# Screening crystals that contain vanadium by mean nearest-neighbour distance

This search covers 10 crystals that contain vanadium. The goal is a mean nearest-neighbour distance of 2.10 Å, within 0.02 Å. Each candidate is calculated in turn with MACE-MPA-0 in MACE.

Below is the mean atomic mass of each candidate, known before the search.

| candidate | structure | mean atomic mass (u) |
|---|---|---|
| VNi2Pd3SiGe2 | Pm | 73.44 |
| V4Mn3PbO12 | Im-3 | 38.39 |
| V2C | CdI2 type | 37.96 |
| NbV2C3 | P-3m1 | 38.47 |
| V6PdSi | Pm-3 | 55.02 |
| TaNb2VO8 | P2/m | 45.47 |
| VMnC | I-4m2 | 39.30 |
| VGaO3 | R3c | 33.73 |
| V2CoNi3Sn2 | Pn-3m | 71.79 |
| Nb4VCr2N7 | C2/m | 44.61 |

Among crystals that contain vanadium, a higher mean atomic mass usually goes with a larger mean nearest-neighbour distance. The search uses this to pick the next candidate.

Candidate one is V2C. Its calculated mean nearest-neighbour distance is 2.02 Å.

The last result is too low. A higher mean atomic mass should help, so Nb4VCr2N7 (44.61 u) is calculated. It gives 2.09 Å.

This crystal is the one that was searched for.